**Finding a crystal with a set band gap among films that contain scandium**

Target: a band gap of 1.207 eV, within 0.050 eV. Candidates: 10 films that contain scandium. Each is calculated in turn with PBE in GPAW.

The following table gives the mean nearest-neighbour distance of the candidates. These values come from earlier calculations.

| candidate | crystal structure | film | mean nearest-neighbour distance (Å) |
|---|---|---|---|
| ScAlN2(110) | P4/mmm | 6.5 Å | 2.0795 |
| CaSc2CO2(100) | I4/mmm | 3.9 Å | 2.1004 |
| YScAlGe2Sn(100) | – | 10 Å, Sc at the surface | 2.8001 |
| NaScTeS(11-20) | R3m | 6.0 Å | 2.6433 |
| LaYSc2In2N6(110) | – | 10 Å, La at the surface | 2.2359 |
| Sc4InN5(010) | Immm | 4.6 Å | 2.1691 |
| ScVSi2(100) | Pmn2_1 | 7.2 Å | 2.4832 |
| YScInN3(010) | Imm2 | 7.1 Å | 2.2921 |
| ScNbSi2(100) | Pmn2_1 | 5.5 Å | 2.5227 |
| ScRu(110) | – | 9 Å, Sc at the surface | 2.7202 |

Earlier results for films that contain scandium show a trend. Those with a larger mean nearest-neighbour distance mostly have a smaller band gap. This guides the choice of candidates.

First, CaSc2CO2(100) is tried. Its band gap is 0.509 eV. The result falls short. The search moves to a smaller mean nearest-neighbour distance. The candidate is ScAlN2(110), at 2.0795 Å. The result is 1.200 eV. This is the crystal looked for. The search concludes.